# Selecting among crystals that contain indium by effective hole mass

This search covered 14 crystals that contain indium and sought an effective hole mass of 0.489 mₑ, within 0.040 mₑ. Each candidate was calculated individually with WC using SIESTA.

The following table lists the candidates together with their band gap, taken from earlier calculations.

\begin{tabular}{lrr}
\hline
candidate & structure & band gap (eV) \\
\hline
Sc5In2N7 & R-3m & 0.708 \\
Al2Ga3InP6 & P3m1 & 0.945 \\
InTl2Cl3 & Cmmm & 1.366 \\
Zn3GaInO6 & R3m & 1.095 \\
Sc4AlIn3N8 & Cm & 1.005 \\
ScInGe2O7 & C2 & 2.649 \\
In5AsP4 & I-4m2 & 0.410 \\
LiInSe2 & Pna2\_1 & 1.654 \\
InAlN2 & R-3m & 1.737 \\
YScAlInN4 & P2/m & 1.413 \\
GaInBi2O6 & P-6m2 & 1.296 \\
ScIn5N6 & P31m & 0.709 \\
RbInS2 & I4/mcm & 2.125 \\
ScZnInO4 & R3m & 1.828 \\
\hline
\end{tabular}

For crystals that contain indium, earlier results indicated that the effective hole mass was mostly larger when the band gap was larger. The choice of candidates followed this trend.

For Zn3GaInO6, calculated first, the effective hole mass came out as 0.949 mₑ. The result exceeded the target, so a candidate with a smaller band gap was calculated next. For Sc5In2N7, with 0.708 eV, the result was 0.403 mₑ. A linear estimate from the last two results indicated a band gap of about 0.769 eV. The nearest remaining candidate, ScIn5N6 (0.709 eV), yielded 0.373 mₑ. The calculation for ScIn5N6 departed from the rule of thumb and moved the result away from the target, showing that more than the band gap mattered. We continued the search. To raise the result, we selected Al2Ga3InP6, whose band gap of 0.945 eV was larger, and obtained 0.319 mₑ. Against the expected tendency, Al2Ga3InP6 gave a value further from the target. The band gap was therefore not the only factor, and the search went on. To raise the result, we selected Sc4AlIn3N8, whose band gap of 1.005 eV was larger, and obtained 0.502 mₑ. This crystal was accordingly the one sought, and no further candidates were examined after five runs.